# A wanted band gap among crystals that contain tin

Among 11 crystals that contain tin, the one with a band gap of 0.397 eV, within 0.040 eV, is sought. The band gap is calculated for one candidate at a time, with PBEsol in FLEUR. Relaxation of the structures was done beforehand, with PBE+D3(BJ). For each candidate, the mean atomic mass is known in advance. The values are as follows.

| candidate | structure | mean atomic mass (u) |
|---|---|---|
| Pt2Sn2SeS7 | P3m1 | 78 |
| HfSnSe3S | P3m1 | 94 |
| HfSnSe2S2 | Pm | 87 |
| SnSeS | P2/m | 77 |
| SnSeS | P3m1 | 77 |
| CdSnO2 | P4mm | 66 |
| SnTeSe | P3m1 | 108 |
| ZnSnO2 | I4mm | 54 |
| SnSeS | P6_3mc | 77 |
| ZnSnO2 | P4mm | 54 |
| TaSnSeS3 | P3m1 | 79 |

Earlier results for crystals that contain tin show that those with a higher mean atomic mass mostly have a smaller band gap. This is used to guide the choice. For TaSnSeS3, taken first, a band gap of 0.000 eV is found. This is too low. So a crystal with a lower mean atomic mass is taken next: CdSnO2, with 66 u. It gives 0.506 eV. The result is too high. A higher mean atomic mass is therefore sought. SnSeS (P2/m) is chosen (77 u), and it gives 0.637 eV. Against the rule of thumb, SnSeS (P2/m) led away from the target. Clearly, the mean atomic mass does not decide everything. Further candidates are tried. To lower the result, we chose Pt2Sn2SeS7, whose mean atomic mass is higher (78 u). This gives 0.421 eV. This crystal is accordingly the one looked for, and no further crystals are examined.